The density is to be calculated, candidate by candidate, for 13 crystals that contain lithium until one matches 1.67 g/cm³ within 0.30 g/cm³. All runs use LDA in VASP. Each candidate's mean atomic mass, known in advance, is given in the table.

| candidate | mean atomic mass (u) |
|---|---|
| LiNO3 (R-3c) | 14 |
| LiZn3 (Fm-3m) | 51 |
| Li2Hg (antifluorite) | 71 |
| LiTaO3 (R3c) | 47 |
| Li3HSe (Pm-3m) | 20 |
| LiH (P-3m1) | 4 |
| LiMg (R-3m) | 16 |
| LiBi (P4/mmm) | 108 |
| CaLi2 (cubic Laves) | 18 |
| LiF (zinc blende) | 13 |
| LiMg (Cmmm) | 16 |
| Li3TaO4 (I4/mmm) | 33 |
| LiNbO3 (cubic perovskite) | 30 |

For crystals that contain lithium, a higher density has mostly been found together with a higher mean atomic mass, and the selection relies on this. The first candidate is LiTaO3, with a density of 7.70 g/cm³. Since the value lies above the target, we choose LiH, a crystal with a lower mean atomic mass (4 u). It returns 0.88 g/cm³. A straight line through the last two results puts the target at a mean atomic mass of about 9 u. Of the remaining candidates, LiF (zinc blende) comes nearest (13 u) and gives 2.34 g/cm³. Within the candidate set, the search yields no hit. The expected mean atomic mass of the wanted crystal, inferred from the results and the guiding rule, lies between 4 u and 13 u. No untried candidate falls in this range. The closest computed value is 2.34 g/cm³, for LiF (zinc blende).